The question here is which biaxial strain in the (001) plane brings the volume per atom of Al4Sb3As (Amm2) to 27.30 Å³, within 0.03 Å³. I ran PET-OMAD-S in UPET to find it. The available runs cover -0.8, 0, +0.8 and +1.6 % and nothing in between.

Starting at 0 %, I obtain 27.50 Å³. At this point the value was too high, and it is known that stretching a crystal usually gives it more volume. Following that, I tried −0.8 %, which gave 27.28 Å³. This result meets the target within the tolerance, and two runs were enough. By interpolation between runs, the value would be exactly 27.30 Å³ at about −0.727 %.